### Screening crystals of space group P6_3/mmc for a given entropy at 298 K

We search 12 crystals of space group P6_3/mmc for an entropy at 298 K of 38 J/(K·mol of atoms), within 1 J/(K·mol of atoms). Each candidate is calculated in turn with PET-OMAD-S in UPET 0.3.1. For each candidate, the mean nearest-neighbour distance is known from earlier work. The table collects these results.

| candidate | mean nearest-neighbour distance (Å) |
|---|---|
| K3As | 3.3376 |
| BaLiAs | 2.9096 |
| KNbS2 | 2.6350 |
| Ti2Sn | 2.7330 |
| InAuO2 | 2.0703 |
| MoB2 | 1.9301 |
| AlCuO2 | 1.8667 |
| ScOs2 | 2.6799 |
| BaLiSb | 3.0768 |
| InAgO2 | 2.0934 |
| InCuO2 | 1.9121 |
| AlInO3 | 1.9415 |

Earlier results for crystals of space group P6_3/mmc show that those with a larger mean nearest-neighbour distance mostly have a higher entropy at 298 K. This guides the choice of candidate.

The search begins with AlInO3, which gives an entropy at 298 K of 16 J/(K·mol of atoms). The value falls short of the target. A larger mean nearest-neighbour distance is called for. BaLiSb has 3.0768 Å and gives 41 J/(K·mol of atoms). The last two results suggest, on a straight line, a mean nearest-neighbour distance of about 2.9406 Å. So BaLiAs comes next, with 2.9096 Å. It gives 38 J/(K·mol of atoms). This is the crystal that was looked for. The search took three runs.